The target is a shear modulus of 21.7 GPa, with a tolerance of 2.0 GPa. We compute candidates from 10 crystals of space group P3m1 one after the other, using PBEsol in ABINIT 10.8.3. Before the search starts, we list the mean nearest-neighbour distance of each candidate from earlier calculations.

| candidate | mean nearest-neighbour distance (Å) |
|---|---|
| MgZn2TeS2 | 2.411 |
| AlGaInN3 | 1.943 |
| YScInN3 | 2.305 |
| Al6SbP5 | 2.393 |
| Zn2HgTeS2 | 2.426 |
| Ga6SbP5 | 2.379 |
| Al3AsP2 | 2.383 |
| GaBP2 | 2.075 |
| In6SbP5 | 2.570 |
| YScN2 | 2.174 |

Among crystals of space group P3m1, a larger mean nearest-neighbour distance has mostly gone together with a lower shear modulus in earlier results, and the search makes use of this.

Candidate one is Al6SbP5, which yields 40.3 GPa. Since the result is too high, we go to a larger mean nearest-neighbour distance: Zn2HgTeS2, at 2.426 Å, gives 21.9 GPa. The value meets the target of 21.7 GPa within the tolerance, so this crystal is the one we want.